We want to find the biaxial strain in the (11-20) plane at which CdS (wurtzite) has an in-plane stress of −1.973 GPa, give or take 0.200 GPa. To find it, we run LDA calculations in GPAW. The available settings are limited to -2.4, -1.2, +1.2 and +2.4 %.

The first run, at −1.2 %, gives −1.000 GPa. Our current value is too high, and more stretching needs more tensile stress. The search therefore moves to −2.4 %, which gives −1.895 GPa. This lies within the tolerance around the target of −1.973 GPa, and the search stops after two runs.